Using optB86b-vdW in VASP 6.6.1, I searched for the biaxial strain in the (001) plane that brings the density of Hf2Ti3C2N3 (I4/mmm) to 8.54 g/cm³, within 0.02 g/cm³. Runs can be done at 0, +0.8, +1.6 and +2.4 % and at no other setting.

I began with a run at +0.8 % and got 8.65 g/cm³. The current value is too high. Stretching a crystal usually lowers its density, so I chose +1.6 % as the next setting. It gave 8.54 g/cm³. Since this lies within the tolerance, no further runs were needed. The search took two runs in total.